**Matching a required ionisation energy within a set of films with (100) faces**

Calculations with PBE in GPAW were run on one candidate at a time to find which of 14 films with (100) faces had an ionisation energy of 7.12 eV, within 0.10 eV.

Values of mean nearest-neighbour distance for each candidate, taken from earlier calculations, were as follows.

```
candidate       crystal structure    film  mean nearest-neighbour distance (Å)
PdSeS(100)                 Pca2_1   5.8 Å                                 2.28
SiO2(100)                  C222_1   8.8 Å                                 1.61
Sr2TiSnO6(100)               I4/m   5.7 Å                                 2.02
NaBiS2(100)                  Fdd2   4.1 Å                                 2.58
HfO2(100)                P4_2/nmc   5.4 Å                                 2.08
Mg6SiGeSn(100)               Imm2   9.2 Å                                 2.74
GaAlAs2(100)                   C2  20.3 Å                                 2.48
ZrGeO4(100)                  Cmmm  13.2 Å                                 1.93
KAlF4(100)                  I-4m2   7.3 Å                                 1.88
SnPbSe2(100)               P4/nmm   8.7 Å                                 2.84
In2AsN(100)                Pmn2_1   3.9 Å                                 2.20
CdSO4(100)                 Pmn2_1   6.6 Å                                 1.62
Al2GaAs3(100)                Imm2   4.1 Å                                 2.42
LiBeAs(100)                P4/nmm   7.5 Å                                 2.36
```

In earlier results for films with (100) faces, a lower ionisation energy was mostly found where the mean nearest-neighbour distance was larger. This trend guided the search.

The search began with HfO2(100), whose ionisation energy came out as 4.80 eV. Being too low, the value called for a crystal with a smaller mean nearest-neighbour distance. SiO2(100), at 1.61 Å, was chosen and gave 7.15 eV. This crystal was within the tolerance of the target, and the search ended after two runs.